The question was at which shear strain between [0001] and [11-20] the mean nearest-neighbour distance of AlIn2N3 (P-3m1) would come to 2.165 Å, with a tolerance of 0.002 Å. Calculations with PBEsol in Quantum ESPRESSO 7.5 were used to answer it. Runs could be carried out only at 0, +1.5, +3 and +4.5 %.

The search began with a run at 0 % and a result of 2.199 Å. The first result, obtained at the end of the available range, was too high. Only one direction was left to search, and +1.5 % was tried next. It gave 2.187 Å. A linear estimate from the last two runs put the target at about +4.2 %, so we ran at +4.5 %, the closest setting available. It gave 2.164 Å. This met the requirement, and no further runs were made.